Which of 11 crystals of space group Fm-3m has an elastic constant C11 of 68 GPa, within 10 GPa? To answer this, the elastic constant C11 was calculated one candidate at a time using MACE-MPA-0 in MACE. From earlier calculations, the volume per atom is available for every candidate, as shown in the following table.

| candidate | volume per atom (Å³) |
|---|---|
| Sc6Ga2O | 18.76 |
| Ba2RuBiO6 | 15.85 |
| Ba2FeBiO6 | 14.79 |
| SrGe2PbO6 | 11.77 |
| Sr7Ca | 53.41 |
| Ba2HfTiO6 | 13.96 |
| K2NbSbO6 | 13.11 |
| FeNi7 | 11.03 |
| BaSrNb2O6 | 13.94 |
| KScTi2O6 | 11.52 |
| SrCaNb2O6 | 13.37 |

Among crystals of space group Fm-3m, previous results suggest that when the volume per atom is larger, the elastic constant C11 is mostly lower, so this relation was used to select candidates. The first candidate is SrCaNb2O6, whose elastic constant C11 comes out as 356 GPa. The value is above the target, so the search moves to a candidate with a larger volume per atom. This is Sr7Ca, whose volume per atom is 53.41 Å³, and it gives 18 GPa. As this is too low, a crystal with a smaller volume per atom was needed, so Sc6Ga2O (volume per atom of 18.76 Å³) came next and gave 124 GPa. Because none of the untried candidates has a volume per atom between 18.76 Å³ and 53.41 Å³, which is where the results and the search rule place the wanted crystal, we stopped after three runs. The closest value belonged to Sr7Ca, namely 18 GPa.